Which of 11 crystals that contain gallium has a volume per atom of 29.119 Å³, to within 0.600 Å³? To answer this, candidates are calculated one after another with SOGGA in VASP 6.6.1. The candidates are listed below together with their mean atomic mass, which is known beforehand.

| candidate | structure | mean atomic mass (u) |
|---|---|---|
| AlGaNi2 | Heusler | 53.52 |
| Ga2AsN | Cm | 57.09 |
| Al4GaCo5 | P4/mmm | 47.23 |
| GaAgTe2 | I-42d | 108.20 |
| Ga2SbAsN2 | P3m1 | 60.69 |
| NaGaSe2 | I-42d | 62.66 |
| NaGa2AgSe4 | I-4 | 73.27 |
| Al3GaIn2P6 | P3m1 | 47.18 |
| GaAs | wurtzite | 72.32 |
| Ga2InAsN2 | P3m1 | 59.53 |
| SrGaSiH | P3m1 | 46.61 |

Since earlier results for crystals that contain gallium show a larger volume per atom mostly where the mean atomic mass is higher, the candidates are chosen with this in view.

Ga2AsN is calculated first. Its volume per atom is 15.977 Å³.

This is too low, so a crystal with a higher mean atomic mass is taken next. The choice is NaGa2AgSe4, with a mean atomic mass of 73.27 u, and it gives 25.050 Å³.

Since the result is too low, the search moves to a higher mean atomic mass. The candidate GaAgTe2, whose mean atomic mass is 108.20 u, gives 29.415 Å³.

This result matches the target within the tolerance, so the crystal is the one being looked for. The search required three runs.